At what biaxial strain in the (0001) plane does the minimum direct gap of WS2 (P6_3/mmc) reach 1.76 eV, within 0.04 eV? We answer this with PBE+D3(BJ) calculations in VASP. We can carry out calculations at -3, -1.5, 0, +1.5 and +3 %, and at no other settings.

Starting at 0 %, we obtain 1.83 eV. Too high, but a single run gives no direction, so we added a run at +3 %. It gives 1.47 eV. Since 0 % and +3 % bracket the target, the next run is at +1.5 %, which gives 1.64 eV. Neither 0 % nor +1.5 % gets within the tolerance of the target, although 1.76 eV lies between their results and the two settings are neighbours. The nearer is 0 %, giving 1.83 eV. Interpolating linearly gives about +0.6 %.